# Finding the strain along [1-100] under uniaxial stress that gives Ru (hcp) a specified product of resistivity and mean free path

This problem asks for the strain along [1-100] under uniaxial stress that brings the product of resistivity and mean free path of Ru (hcp) to 4.676 ×10⁻¹⁶ Ω m², within 0.004 ×10⁻¹⁶ Ω m². Each run is an r2SCAN+D3(BJ)-ATM calculation in the unnamed plane-wave code. A run may be performed at each of the settings 0, +1.2, +2.4 and +3.6 %, but at no other setting.

Starting at 0 %, the calculation gives 4.585 ×10⁻¹⁶ Ω m². The first run, at the extreme setting, gave a value that was too low, which leaves only one direction open. The run at +2.4 % comes next and yields 4.638 ×10⁻¹⁶ Ω m². Drawing a straight line through the last two points puts the target near +4.1 %. The next run is therefore made at +3.6 %, the nearest available setting, and gives 4.674 ×10⁻¹⁶ Ω m². The target is thus met within the tolerance, and the search concludes after three runs.